We want to know at what thickness of a film with (0001) faces the mean nearest-neighbour distance of Ag (P6_3/mmc) comes to 2.8701 Å, give or take 0.0020 Å. To find out, we run EAM in LAMMPS. The available settings are 4.7, 7, 11.7 and 16.3 Å. Nothing in between can be computed.

We start at 7 Å and get 2.8568 Å. We are below the target and do not yet know which way to go, so we also run at 11.7 Å. That gives 2.8630 Å. The direction was right but the step was too small. Going on to 16.3 Å, we get 2.8690 Å. This is within the tolerance of the target, so the search stops here.